## Finding the biaxial strain in the (001) plane that gives SiGe7 (Pmm2) the wanted density

Question: which biaxial strain in the (001) plane brings the density of SiGe7 (Pmm2) to 4.769 g/cm³, within 0.008 g/cm³? We use PBE calculations in GPAW to find out. Pick the setting from this list: -0.5, 0, +0.5 and +1 %. Other values cannot be run.

We start at +0.5 %. The result is 4.707 g/cm³.

With 0 % we get 4.744 g/cm³. We chose this setting because the last value was too low and stretching a crystal usually lowers its density.

A straight line through the last two runs reaches the target at about -0.34 %. The nearest available setting is -0.5 %. It gives 4.783 g/cm³.

No setting meets the tolerance. The neighbouring settings -0.5 % and 0 % give results on either side of 4.769 g/cm³. The better of the two is -0.5 %, at 4.783 g/cm³. Linear interpolation puts the target near -0.32 %.